### On the thickness of a film with (111) faces required for a chosen mean nearest-neighbour distance in LuGa3 (Cu3Au type)

Using VASP at the r2SCAN level, we search for the thickness of a film with (111) faces at which LuGa3 (Cu3Au type) attains a mean nearest-neighbour distance of 2.6633 Å, to within 0.0100 Å. No settings other than 4.8, 7.2, 9.6 and 12 Å were included in the calculations.

The first calculation, at 9.6 Å, gives 2.8691 Å. This exceeds the target, and a single run does not indicate the direction of change, so a second run is performed at 12 Å, giving 2.8749 Å.

As the last step went the wrong way, a run on the other side, at 7.2 Å, is made. This yields 2.8594 Å. The direction of the last step was correct but its size too small. Continuing to 4.8 Å gives 2.6627 Å. Agreement with 2.6633 Å is thus achieved within the tolerance, concluding the search after four runs.